Target: a lattice parameter c of 12.5827 Å for ScVSbP (P6_3mc), within 0.0300 Å. The setting to vary is the pressure. All runs use PBE in Quantum ESPRESSO. Only 0, 5, 10, 15 and 20 GPa can be used. Other settings are not available for runs.

First run: at 0 GPa, the value is 13.0748 Å. The value so far is too high. It is known that pressure usually shortens the lattice parameters. The next setting is therefore 5 GPa. It gives 12.9102 Å. The last two runs define a straight line. It meets the target near 14.9 GPa. The run is made at 15 GPa, the nearest setting, and gives 12.6672 Å. A straight line through the last two runs reaches the target at about 18.5 GPa. The nearest available setting is 20 GPa. It gives 12.5724 Å. This lies within the tolerance. The search took four runs.